Which of 10 crystals that contain aluminium has a band gap of 0.74 eV, within 0.10 eV? We calculate the band gap one candidate at a time with LMBJ in VASP 6.6.1. For the structures, we relied on a prior relaxation with r2SCAN. We already have the mean atomic mass for all candidates, as listed below.

| candidate | structure | mean atomic mass (u) |
|---|---|---|
| GaAlSb2 | Pmn2_1 | 85 |
| Al3Sb2As | Imm2 | 67 |
| AlGaInSb3 | Imm2 | 96 |
| AlIn2Sb3 | P3m1 | 104 |
| GaAlN2 | Pmn2_1 | 31 |
| GaAlP2 | Pmn2_1 | 40 |
| MgAl2O4 | spinel | 20 |
| Zn2AlAgSO3 | Cm | 43 |
| AlGaSe2 | I4/mcm | 64 |
| AlGaInP3 | Imm2 | 51 |

In earlier results for crystals that contain aluminium, the ones whose mean atomic mass is higher mostly have a band gap that is smaller, so the mean atomic mass is a useful guide here. The search begins with GaAlN2. Its band gap is 4.08 eV. The value lies above the target, and Al3Sb2As, whose mean atomic mass of 67 u is higher, is tried next. The result is 1.60 eV. A linear estimate based on the last two results gives a mean atomic mass of roughly 79 u. Among those left, GaAlSb2 is closest at 85 u. Its result is 1.02 eV. A straight line through the last two results puts the target at a mean atomic mass of about 94 u. Of the candidates left, AlGaInSb3 comes nearest (96 u), and it gives 0.81 eV. So this is the one, and no further candidates need checking.